The question addressed here is which of 10 crystals that contain indium reaches a band gap of 2.1 eV, allowing a deviation of 0.1 eV. Candidates were calculated singly with vdW-DF-cx in VASP. The geometries were taken from an earlier relaxation performed with PBEsol.

The table below lists the mean atomic mass of each candidate, which is already known.

\begin{tabular}{lrr}
\hline
candidate & structure & mean atomic mass (u) \\
\hline
La2TiInO6 & P4/mmm & 53.7 \\
InAgB2C2 & P-3m1 & 44.7 \\
ScInO3 & P6\_3/mmc & 41.6 \\
GaIn3P4 & Cm & 67.3 \\
InCuAgSn & Pm & 101.2 \\
InF3 & R-3c & 43.0 \\
In2O3 & R-3c & 55.5 \\
InCuTeS & R3m & 84.5 \\
GaInBi2 & P-4m2 & 150.6 \\
InAgO2 & R-3m & 63.7 \\
\hline
\end{tabular}

For crystals that contain indium, earlier results indicate that the band gap is mostly smaller where the mean atomic mass is higher. The choice of candidates follows this tendency. The first candidate is InAgB2C2, whose band gap comes out as 0.0 eV. The value lies below the target. ScInO3, whose mean atomic mass is lower at 41.6 u, is therefore calculated next and gives 2.1 eV. The result falls within the tolerance, so this crystal is the one that was looked for, and the search ends after two runs.